# AlGaInN3 (Cc): biaxial strain in the (100) plane needed for a given band gap

Goal: find the biaxial strain in the (100) plane at which the band gap of AlGaInN3 (Cc) reaches 1.847 eV, within 0.020 eV. Calculated with PBE+D3(BJ) in GPAW 26.7.0. Before these runs, all structures were relaxed with PBEsol. The available settings are -1.2, 0, +1.2 and +2.4 %. Nothing in between can be run.

Initial setting 0 %. Got 1.773 eV. Too low. Probe at +2.4 % to find the direction. It gives 1.429 eV. Wrong direction. Next: -1.2 %, on the other side. It gives 1.843 eV. This is within the tolerance of the target. The search ends.